Among 8 crystals that contain barium, which one has a minimum direct gap of 5.279 eV, to within 0.050 eV? Candidates are calculated one after the other with DD-r2SCANH in the unnamed plane-wave code. The crystal structures used in these calculations had previously been relaxed with r2SCAN. Each candidate is listed below together with its mean atomic mass, which is already known.

```
candidate   structure  mean atomic mass (u)
Ba3TiSn2O9      P-3m1                 56.08
Ba3HfSn2O9      P-3m1                 64.79
Ba2ZrTiO6       Fm-3m                 50.97
Ba2HfTiO6       Fm-3m                 59.70
Ba2SiGeO6       Fm-3m                 47.14
Ba3ZrSn2O9      P-3m1                 58.98
BaBiAsO6         P312                 57.47
Ba2TiSnO6       Fm-3m                 53.72
```

Previous calculations on crystals that contain barium show a tendency for the minimum direct gap to be larger when the mean atomic mass is higher. This tendency informs the choice of the next candidate.

The first candidate is Ba3TiSn2O9, whose minimum direct gap comes out as 5.451 eV.

The value lies above the target. The search therefore moves to Ba2TiSnO6, whose mean atomic mass of 53.72 u is lower, and obtains 5.246 eV.

This is the crystal that was sought, and the search concludes here.